## Search over share of Ga replaced by Al for a target maximum zone-centre vibration frequency of GaAs (zinc blende)

It is to be determined at which share of Ga replaced by Al the maximum zone-centre vibration frequency of GaAs (zinc blende) is 379.2 cm⁻¹, with a tolerance of 5.0 cm⁻¹. PBE calculations in GPAW 26.7.0 are used for this. Runs are possible at 0, 25, 50, 75 and 100 % and at no other settings.

A first run was made at 75 %, giving 363.7 cm⁻¹. This value is too low, and from a single run the direction of the correction cannot be told, so a second run was made at 25 %. It gave 342.7 cm⁻¹. Since the last step moved away from the target, a run on the other side, at 100 %, was made and gave 376.4 cm⁻¹. This agrees with the target of 379.2 cm⁻¹ within the tolerance. The search is therefore completed, after three runs.